Question: at which strain along [1-100] under uniaxial stress does the mean nearest-neighbour distance of VWSe4 (P-6m2) reach 2.4962 Å, within 0.0008 Å? The answer is obtained from PBE+D3(BJ) calculations in GPAW. Calculations are available only at -2.25, -1.5, -0.75 and 0 %.

Starting at 0 %, the value obtained is 2.5072 Å. It is known that stretching a crystal usually moves its atoms apart. As the value so far is too high, the search continued with -0.75 %. The result was 2.5018 Å. By a linear estimate from the two latest runs, the target lies at about -1.53 %. The run is made at -1.5 %, the nearest possible setting, and gives 2.4964 Å. This is within the tolerance of the target, and the search ends.